Finding the biaxial strain in the plane normal to [001] at which Cu2ZnSnS4 (I-4) reaches a given volume per atom

The question is this. At which biaxial strain in the plane normal to [001] does the volume per atom of Cu2ZnSnS4 (I-4) reach 19.10 Å³, within 0.02 Å³? Calculations with LDA in the unnamed plane-wave code will answer it. Calculations are available only at the following settings: 0, +0.75, +2.25 and +3 %.

At 0 %, the starting point, the value is 18.81 Å³. The current value is too low. We recall that stretching a crystal usually gives it more volume. This points to +0.75 % as the next setting, and the calculation gives 18.91 Å³. The last two runs define a straight line. It meets the target at roughly +2.17 %. The closest setting available is +2.25 %, with a result of 19.09 Å³. The target of 19.10 Å³ is thus met. The search required three runs.

The table below lists all runs described above, in the order in which they were made.

```
strain (%),volume per atom (Å³)
0,18.81
0.75,18.91
2.25,19.09
```